# Locating a target bulk modulus among crystals that contain zinc

The question is which of 12 crystals that contain zinc has a bulk modulus of 134.3 GPa, within 5.0 GPa. The bulk modulus is calculated with SevenNet-0 in SevenNet, one candidate at a time.

For each candidate the mean nearest-neighbour distance is known from earlier calculations and appears in the following table.

```
candidate           mean nearest-neighbour distance (Å)
MgZnGe2O6 (R3)                                    1.921
ZnCd2TeS2 (Imm2)                                  2.543
MnZn (CsCl type)                                  2.607
ZnSiO3 (R-3)                                      1.829
Mg3Zn2CdO6 (Cm)                                   2.012
ZnCuO2 (Ima2)                                     1.974
Na2MnZnSb2 (P-4m2)                                2.952
ZnCdO2 (R3m)                                      2.052
Zn2TeS (P3m1)                                     2.458
Mn2ZnAl4Ni (Pmmm)                                 2.604
ZnSnBi2O6 (R3)                                    2.116
Zn5Co3Ru2 (P-6m2)                                 2.591
```

Earlier results for crystals that contain zinc show that those with a larger mean nearest-neighbour distance mostly have a lower bulk modulus. The choice of candidate follows this rule.

1. The search starts with Zn5Co3Ru2, which gives 108.9 GPa.
2. This result is too low, so a crystal with a smaller mean nearest-neighbour distance is taken next: Zn2TeS, with a mean nearest-neighbour distance of 2.458 Å. It gives 51.2 GPa.
3. For Zn2TeS, the result departs from the target despite the rule of thumb. The mean nearest-neighbour distance is evidently not the only factor, and the search proceeds. Since the result is too low, MgZnGe2O6 is taken next, with its smaller mean nearest-neighbour distance of 1.921 Å. It gives 163.9 GPa.
4. Drawn through the last two results, a straight line meets the target at a mean nearest-neighbour distance of about 2.062 Å. Nearest among those left is ZnCdO2, at 2.052 Å. It yields 106.7 GPa.
5. A linear estimate from the last two results places the target near a mean nearest-neighbour distance of 1.989 Å. The closest remaining candidate is ZnCuO2 (1.974 Å), which gives 131.0 GPa.

This crystal matches the target, and the search ends here.